Using PBEsol in VASP, we look for the biaxial strain in the (010) plane that gives ZrHf3O8 (Amm2) an in-plane stress of −2.36 GPa, within 0.50 GPa. For this question the available settings are -1.5, -0.75, +0.75 and +1.5 %, and the answer must be drawn from among them.

The search starts at +1.5 %, where the calculation gives 4.25 GPa. The value so far is too high. Since more stretching needs more tensile stress, the next setting lies on the side that corrects this, and it is +0.75 %. It gives 2.23 GPa. By a linear estimate from the two latest runs the target lies at about −0.95 %, so the next run is made at −0.75 %, the nearest setting available. It gives −2.42 GPa. This is close enough to the target, and no further run is needed.